The task here is to find the biaxial strain in the (001) plane at which RbW2O6 (Fm-3m) has a strain normal to the plane of −0.78 %, allowing 0.09 % either way. The calculations use PBEsol in GPAW 26.7.0. I can only run the calculation at the following settings: -3, -1.5, +1.5 and +3 %.

My first run is at −3 %. The result is 0.92 %.
My result is too high at this point. Since a crystal that is stretched in a plane usually gets thinner across it, the next setting should be −1.5 %. It gives 0.45 %.
If I draw a straight line through the last two results, it meets the target near +2.4 %. I run the closest available setting, +3 %, and obtain −0.80 %.
With this I have reached −0.78 % within the tolerance, after three runs in all.